Using GFN1-xTB in tblite, we search for the strain along [010] under uniaxial stress at which the transverse strain of Al2GaInP4 (Pm) equals -0.41 %, give or take 0.04 %. Calculations are available only at -1.5, -0.75, +0.75 and +1.5 %, so the answer has to be one of these settings.

We begin at -0.75 % and obtain 0.21 %. +0.75 % is the next choice: the value is too high, and a crystal that is stretched in one direction usually shrinks across it. It yields -0.21 %.

Fitting a straight line to the last two runs puts the target at about +1.46 %. We take +1.5 %, as close as we can get, and find -0.42 %. Since this is within the tolerance of the target value, the search is complete after three runs.

The following table summarises each run in turn, from first to last.

| strain (%) | transverse strain (%) |
|---|---|
| -0.75 | 0.21 |
| 0.75 | -0.21 |
| 1.5 | -0.42 |